## Finding the biaxial strain in the (001) plane that gives FeCuSe2 (P-42m) a chosen in-plane stress

We want the biaxial strain in the (001) plane at which FeCuSe2 (P-42m) has an in-plane stress of −2.19 GPa, within 0.20 GPa. To find it, runs are made with PBEsol in the unnamed plane-wave code. The choice of settings is limited to -3, -1.5, +1.5 and +3 %, and no further values can be calculated.

At −1.5 %, the starting point, the result is −1.15 GPa.

So far the result is too high. Given that more stretching needs more tensile stress, the setting on the side indicated is −3 %, and it yields −2.33 GPa.

Since this is close enough to −2.19 GPa, the search ends at this point.

To reach −2.19 GPa exactly, interpolation between the runs suggests a setting of about −2.82 %.